This search looked for the pressure that gave Ba2TiSnO6 (P4/mmm) a lattice parameter c of 7.886 Å, within 0.010 Å. The lattice parameter c was calculated with PET-MAD-S 1.6, using UPET. For this question, the available settings were 0, 4, 8 and 16 GPa, and each run used one of these values.

I started at 0 GPa, which gave 8.096 Å.

At this point the value was too high. From physics, pressure usually shortens the lattice parameters. Following this, 4 GPa was run next and gave 8.034 Å.

From a straight line through the two most recent runs, the target lay at about 13.5 GPa. The next run was made at 16 GPa, the nearest available setting, and gave 7.882 Å.

This was within the tolerance of the target, so the search ended.

The table below gives every run that was made, in the order in which it was done.

```
pressure (GPa)	c (Å)
0	8.096
4	8.034
16	7.882
```